At which thickness of a film with (100) faces does the mean nearest-neighbour distance of WMoSi4 (C2/m) reach 2.565 Å, within 0.003 Å? This section answers the question with PBE calculations in Quantum ESPRESSO. You may choose only among 3.9, 7.9, 11.8 and 15.7 Å, since no other settings can be run.

A first calculation at 15.7 Å yields 2.576 Å.

The first run was made at an extreme setting, and the result was above the target. This leaves settings on one side only. We therefore try 11.8 Å next and obtain 2.565 Å.

Since this is close enough to 2.565 Å, the search is complete.